## Volume per atom of HfPtS4 (P2/m) and the biaxial strain in the (001) plane required for a given value

The volume per atom of HfPtS4 (P2/m) is to be brought to 20.1 Å³, within 0.1 Å³, by adjusting the biaxial strain in the (001) plane. Each run is a MACE-MPA-0+D3(BJ) calculation in MACE 0.3.16. Only the settings -0.8, 0, +0.8 and +1.6 % may be used for the runs.

The first calculation, at 0 %, yields 19.9 Å³. The last value was too low, and stretching a crystal usually gives it more volume. Accordingly, +0.8 % is tried next and yields 20.1 Å³. The result meets the target within the tolerance, and the search stops here, after two runs.